TiVC2 (P4/mmm), mean nearest-neighbour distance. Want 2.062 Å, within 0.001 Å. Will scan thickness of a film with (110) faces. r2SCAN calculations in the unnamed code. The available settings are 4.2, 8.4, 12.6 and 16.8 Å. Nothing in between can be run.

First calculation at 4.2 Å gives 2.048 Å.

The first run used the setting at one end of the range. Its value was too low. Only settings on one side are left, so 12.6 Å is next. It gives 2.062 Å. The result is within the tolerance. The search is finished after two runs.